At which biaxial strain in the (001) plane does Sc3InN4 (C2/m) reach a density of 5.17 g/cm³, within 0.01 g/cm³? We determine this by PET-OMat-S calculations with UPET. In this protocol, the allowed settings are fixed to 0, +0.75, +1.5 and +2.25 %. Intermediate settings cannot be run.

We begin with 0 %, which yields 5.33 g/cm³. Known from physics: stretching a crystal usually lowers its density. With the current value too high, the search moves to +1.5 % and obtains 5.23 g/cm³.

Drawing a straight line through the last two results, we expect the target near +2.40 %. The closest setting we can use is +2.25 %. It gives 5.18 g/cm³. That is close enough to the target, and no further run is needed.